We seek the pressure that brings the elastic constant C12 of CdTe (zinc blende) to 54.5 GPa, within 1.0 GPa, using PBEsol calculations in Quantum ESPRESSO. Given: calculations can be carried out at 0, 1, 2 and 4 GPa and at no intermediate or further setting.

Run 1 (0 GPa): 35.7 GPa. The starting setting was at one end of the range, and it fell short. Hence only settings on the opposite side are left, and 2 GPa is tried next, giving 45.7 GPa. The linear estimate is about 3.8 GPa, and the nearest setting available is 4 GPa. It gives 55.2 GPa. The target is 54.5 GPa, and this result is within the tolerance. Total: three runs.